# Finding the pressure that gives HfPbSO2 (Pmm2) a chosen mean nearest-neighbour distance

For HfPbSO2 (Pmm2), we look for the pressure at which the mean nearest-neighbour distance equals 2.278 Å within 0.003 Å. Each run uses PBE in CP2K 2026.2. The calculations cover only the settings 0, 4, 8 and 12 GPa.

We start the search at 0 GPa, which gives 2.337 Å. So far the value is too high. Given that pressure usually brings the atoms closer together, the search turns to 4 GPa, where the calculation yields 2.313 Å. Drawing a straight line through the last two results, we expect the target at about 9.8 GPa. The nearest setting we can use is 8 GPa, which yields 2.295 Å. The last two runs, joined by a straight line, point to roughly 11.8 GPa. We choose 12 GPa, the nearest available setting, and find 2.277 Å. With this value inside the tolerance, the search stops. It takes four runs in all.